### Selecting from crystals of space group R-3m a crystal with a wanted Debye temperature

Exercise: which of 13 crystals of space group R-3m has a Debye temperature of 343.57 K, within 10.00 K? The Debye temperature is calculated with PBEsol in the unnamed plane-wave code, one candidate at a time.

Start from volume per atom, known for each candidate from earlier calculations.

```
candidate    volume per atom (Å³)
Ta2Al3Ni                    14.48
Ta2Al3Cu                    14.71
V2AlC                       11.92
NaBiSe2                     26.37
Sn2TeS3                     25.50
Ni3Sn2Te2                   18.62
HfNbSi2                     17.50
TiTaSi2                     16.25
Y4InN5                      13.94
V3Mo2                       13.82
Cs4TiGeCl12                 29.51
KAsO2                       14.07
Cs2Ge2O3                    23.21
```

For crystals of space group R-3m, earlier results show that those with a larger volume per atom mostly have a lower Debye temperature, so the choice follows volume per atom.

Calculating Ta2Al3Ni first yields a Debye temperature of 491.84 K.

The result is above the target, so we move to a larger volume per atom and take Ni3Sn2Te2, at 18.62 Å³. Result: 256.50 K.

The last two results, on a straight line, meet the target at a volume per atom of about 17.09 Å³. Nearest among those left: HfNbSi2, 17.50 Å³, giving 349.55 K.

Its value matches 343.57 K within the tolerance, so this is the crystal looked for.